# Search over share of N replaced by C for a target volume per atom of ZrN (NiAs type)

This search looks for the share of N replaced by C that gives ZrN (NiAs type) a volume per atom of 11.8 Å³ ± 0.1 Å³. The runs are made with PBEsol in the unnamed plane-wave code. Runs are possible only at 0, 33.3, 66.7, 83.3 and 100 %.

The first run, at 100 %, gives 12.7 Å³. At the extreme setting of the first run, the value is too high. This leaves settings on one side only. The search moves to 83.3 %. It gives 12.6 Å³.

The value moved the right way but is still short of the target. Going on to 33.3 % gives 12.1 Å³. Joined by a straight line, the last two runs reach the target at about 3 %. So the next run is at 0 %, the nearest setting available. It gives 11.8 Å³. With 11.8 Å³ at 0 %, the target of 11.8 Å³ is met.